**Matching a wanted minimum direct gap within crystals of two elements**

There are 8 candidates, all crystals of two elements. The goal is a minimum direct gap of 4.18 eV, with a tolerance of 0.30 eV. Calculations use B3LYP in the unnamed plane-wave code, one crystal at a time. All crystal structures come from an earlier relaxation with PBEsol.

For every candidate, the mean atomic mass is already known:

```
candidate         mean atomic mass (u)
ZrO2 (I4_1/amd)                  41.07
GeO2 (I-42d)                     34.88
CO2 (I-42d)                      14.67
SiO2 (I-42d)                     20.03
ZnS (P6_3mc)                     48.72
PbSe (rock salt)                143.09
SnO2 (I-42d)                     50.24
PbTe (rock salt)                167.40
```

Earlier results for crystals of two elements show a trend. Those with a higher mean atomic mass mostly have a smaller minimum direct gap. This guides the choice.

First up: PbSe, with a calculated minimum direct gap of 1.03 eV.

This undershoots. The search turns to SnO2, whose mean atomic mass is lower at 50.24 u. The result is 4.14 eV.

This is the crystal sought. The search ends after two runs.